# Selecting among films that contain selenium a crystal with a chosen ionisation energy

Here we search 11 films that contain selenium for one with an ionisation energy of 5.448 eV, accepting a deviation of 0.050 eV. The calculations, made one candidate at a time, use LDA in the unnamed code.

Before we begin, it is helpful to see the band gap of each candidate. The values in the table come from earlier calculations.

| candidate | crystal structure | film | band gap (eV) |
|---|---|---|---|
| ZnHg2Te2Se(010) | – | 13 Å, Se at the surface | 0.366 |
| In4Se3(110) | Pnnm | 9.3 Å | 0.160 |
| Te5Se(100) | C2 | 17.6 Å | 0.384 |
| Sc2SeS2(100) | I-4m2 | 3.8 Å | 1.430 |
| Bi2SeO2(100) | I4/mmm | 7.7 Å | 1.370 |
| ZnCdSe2(11-20) | P3m1 | 8.1 Å | 1.718 |
| Cd2HgSeS2(010) | Cm | 4.1 Å | 1.613 |
| Zn5Be15Se2S18(11-20) | – | 9 Å, Se at the surface | 2.324 |
| Y4Te4SeS(100) | Imm2 | 8.9 Å | 0.468 |
| ZnCd2Te2Se(010) | Imm2 | 8.7 Å | 1.083 |
| ZnCdTeSe(11-20) | R3m | 10.5 Å | 1.175 |

It helps to know a trend seen in earlier results for films that contain selenium: a larger band gap usually comes with a higher ionisation energy. We rely on this trend when picking candidates.

To begin with, we calculate Zn5Be15Se2S18(11-20) and find an ionisation energy of 6.312 eV.

Because this is too high, the next run is for Sc2SeS2(100), a crystal with a smaller band gap (1.430 eV). It yields 6.089 eV.

Since the value is too high, the next candidate should have a smaller band gap. We take Y4Te4SeS(100) (0.468 eV) and find 4.344 eV.

Assuming a straight line through the two most recent points, the target should correspond to a band gap of about 1.077 eV. We therefore calculate ZnCd2Te2Se(010), whose band gap of 1.083 eV is closest, and obtain 5.333 eV.

The last two results define a straight line, which reaches the target at a band gap of approximately 1.155 eV. The remaining candidate nearest to this is ZnCdTeSe(11-20), with 1.175 eV, and it gives 5.427 eV.

Since the value lies within the tolerance, this is the crystal we set out to find. In total the search required five runs.